The aim of this search is the share of Zn replaced by Hg that brings the density of ZnTe (P6_422) to 8.183 g/cm³ within 0.100 g/cm³. All runs use r2SCAN in the unnamed code. I can only run calculations at the following settings: 0, 33.3, 66.7, 83.3 and 100 %.

At 0 % I get 6.182 g/cm³. First run: extreme setting, value too low. Remaining settings lie on one side. Run at 66.7 % gives 7.927 g/cm³. On a linear estimate through the last two runs, the target lies at about 76 %. I used 83.3 %, the nearest available, and obtained 8.226 g/cm³. That is close enough to the target of 8.183 g/cm³, and the search ends here.